Locating a given elastic constant C44 among crystals of space group P4/mmm

To identify which of 12 crystals of space group P4/mmm had an elastic constant C44 of 18 GPa within 4 GPa, the candidates were calculated individually with PET-OMat-S in UPET.

Values of the mean nearest-neighbour distance for each candidate were available from earlier calculations and are listed in the following table.

| candidate | mean nearest-neighbour distance (Å) |
|---|---|
| MgCuBiBr | 2.7313 |
| SrHfBi2Sb4 | 3.2715 |
| AlInCo6N2 | 2.0431 |
| Ba2CeWS6 | 2.6786 |
| ZrTaC2 | 2.2849 |
| Al4Ni3Cu | 2.5079 |
| Ti2AuPt | 2.7981 |
| Al3Rh2Ru | 2.5789 |
| MnFe5CoNi | 2.4453 |
| Al5Ni3Cu2 | 2.5105 |
| Ta6PdPt | 2.8284 |
| La2ZnAu | 3.2599 |

Among crystals of space group P4/mmm, a larger mean nearest-neighbour distance had been found mostly to go with a lower elastic constant C44 in earlier results. The search made use of this trend.

The first candidate was MnFe5CoNi, whose elastic constant C44 came out as 111 GPa. Being too high, the result led to the choice of La2ZnAu, a crystal with a larger mean nearest-neighbour distance of 3.2599 Å, which yielded 22 GPa. This crystal satisfied the requirement of 18 GPa, and the search closed after two runs.